Selection among crystals that contain antimony of a crystal with a prescribed effective electron mass

Among 15 crystals that contain antimony, a crystal is sought whose effective electron mass is 0.12 mₑ, to within 0.03 mₑ. For this purpose the effective electron mass is calculated candidate by candidate with PBE+D3(BJ) using VASP 6.6.1.

From earlier calculations, the band gap is known for each of the candidates. The table below gives these values.

```
candidate           band gap (eV)
CuSbP2Se6 (P-31c)           0.539
CdSbSe3 (C2/m)              0.428
LiSbBr2F2 (Pmn2_1)          2.761
Sb7AsS12 (Pm)               1.086
InB5Sb3N3 (C2)              0.438
GaSbI3Cl3 (P3)              1.713
SbAs7S12 (Pm)               0.879
ScBi2SbSe6 (R3m)            0.429
LiSbNF (R3m)                1.376
Sb2IBrO2 (P4mm)             1.235
GaB5Sb3N3 (C2)              0.425
HfSb2H2O6 (P-3m1)           2.764
SbI3F8 (P-1)                1.515
AlB5Sb3N3 (C2)              0.470
LiSbBr2F2 (P4mm)            1.107
```

The selection makes use of the observation, from earlier results for crystals that contain antimony, that a larger band gap is mostly accompanied by a larger effective electron mass.

As the first candidate, LiSbNF is taken. Its effective electron mass comes out as 0.71 mₑ. The value is too high. The next candidate is therefore CdSbSe3, whose band gap is smaller, at 0.428 eV, and for which 0.11 mₑ is obtained. The result lies within the tolerance of the target, so this is the crystal that was looked for, and the search is concluded after two runs.